The goal is a mean nearest-neighbour distance of 3.03 Å, with a tolerance of 0.02 Å. We go through 9 crystals that contain antimony one at a time and calculate the mean nearest-neighbour distance with PBEsol in VASP.

For all candidates, the mean atomic mass is available beforehand, as listed below.

```
candidate,mean atomic mass (u)
Al2GaInSbAs3 (P2_1),73.13
Al5SbAs5P (Cm),55.19
MgCuSb (P6_3/mmc),69.87
Ga3In4Sb6As (R3m),105.28
CrWSbO (P4/nmm),93.40
B6Sb (R-3m),26.66
In6BiSbAs2P2 (C2),102.62
SbAs (P4/mmm),98.34
In4BiSb3 (I4mm),129.19
```

Earlier results for crystals that contain antimony show that those with a higher mean atomic mass mostly have a larger mean nearest-neighbour distance. This guides the choice of the next candidate. For the first candidate, MgCuSb, the calculation yields a mean nearest-neighbour distance of 2.70 Å. The result lies below the target. We move to a higher mean atomic mass and take SbAs (98.34 u), which yields 2.84 Å. Too low, so we turn to Ga3In4Sb6As, whose mean atomic mass of 105.28 u is higher. It gives 2.68 Å. With Ga3In4Sb6As, the result moves the wrong way despite the rule of thumb. Other factors besides the mean atomic mass matter, and the search goes on. To bring the result up toward the target, we choose a higher mean atomic mass: In4BiSb3 with 129.19 u, giving 3.02 Å. That identifies the crystal in question, which ends the search after four runs.